Effect of pressure on the mean nearest-neighbour distance of VCu3O4 (I-42m)

This search finds the pressure that brings the mean nearest-neighbour distance of VCu3O4 (I-42m) to 1.8849 Å, with a tolerance of 0.0010 Å. All runs were done with PET-OMat-S in UPET 0.3.1. For this question, the choice is limited to 0, 2, 4 and 6 GPa, since those are the only settings at which runs are possible.

A first calculation at 6 GPa returns 1.8726 Å.

At this point the result is too low. It is known that pressure usually brings the atoms closer together. Following that, the next run uses 4 GPa, and the value there is 1.8786 Å.

A straight line through the last two runs reaches the target at about 1.9 GPa. The nearest available setting is 2 GPa, which gives 1.8851 Å.

That meets the target within the tolerance, which ends the search after three runs.